Among 12 crystals that contain beryllium, a crystal with a formation energy of -1.2757 eV/atom (tolerance 0.0400 eV/atom) is sought. Each candidate is calculated separately with r2SCAN+D3(BJ) in VASP. Table: mean nearest-neighbour distance of each candidate, taken from earlier calculations.

```
candidate,structure,mean nearest-neighbour distance (Å)
BeS,NiAs type,2.2990
BeCu3Te4,P-43m,2.4471
La2Be3P4,P-6m2,2.2903
BeS,zinc blende,2.0988
BeCl2,fluorite,2.5775
Be2BrCl3,Cm,2.0527
BeCl2,CdI2 type,2.2509
BeCu3S4,P-43m,2.1351
BeS,P-3m1,2.0808
BeS,wurtzite,2.0978
BeCd5Se3S3,P3m1,2.4690
BeCl2,Ibam,2.0258
```

Earlier results for crystals that contain beryllium show that those with a larger mean nearest-neighbour distance mostly have a higher formation energy. This guides the choice of candidates.

Run 1, BeCu3S4: -0.5187 eV/atom. Since the value exceeds the target, the search moves to a smaller mean nearest-neighbour distance. BeCl2 (Ibam), at 2.0258 Å, gives -1.6497 eV/atom. From a linear estimate, the target corresponds to a mean nearest-neighbour distance near 2.0619 Å. Be2BrCl3, with 2.0527 Å, is the nearest remaining choice and gives -1.5642 eV/atom. The value is too low. BeS (zinc blende), with its larger mean nearest-neighbour distance of 2.0988 Å, is calculated next and yields -1.2680 eV/atom. The result agrees with the target of -1.2757 eV/atom within the tolerance. This crystal is therefore the one sought, found after four runs.